Which of the 14 crystals that contain gallium has a mean nearest-neighbour distance of 2.143 Å? A result within 0.020 Å is accepted, and the mean nearest-neighbour distance is obtained for each candidate separately from RPBE calculations in GPAW 26.7.0. The following table gives the known mean atomic mass of every candidate.

| candidate | structure | mean atomic mass (u) |
|---|---|---|
| Y2GaN3 | P3m1 | 48.3 |
| AlGa2BP4 | Pm | 37.6 |
| Al3GaAs2P2 | Fmm2 | 45.3 |
| GaInSb2 | P3m1 | 107.0 |
| GaP | Pa-3 | 50.3 |
| ScAlGaBP4 | P1 | 34.5 |
| GaP | rock salt | 50.3 |
| Al5GaAs3P3 | Pmm2 | 43.5 |
| AlGa2As2P | Imm2 | 57.9 |
| GaInAsP | R3m | 72.6 |
| GaNi | CsCl type | 64.2 |
| AlGa2SbP2 | P3m1 | 58.4 |
| AlGaIn2O6 | P-6m2 | 42.2 |
| GaAlN2 | Pmn2_1 | 31.2 |

For crystals that contain gallium, earlier results indicate that the mean nearest-neighbour distance is mostly larger where the mean atomic mass is higher. This trend is used in choosing the next candidate. For GaAlN2, taken first, the mean nearest-neighbour distance comes out as 1.935 Å. Since the result falls short of the target, the next candidate should have a higher mean atomic mass. Y2GaN3 is chosen (48.3 u), and 2.147 Å is obtained. The crystal sought has thus been found, after two runs.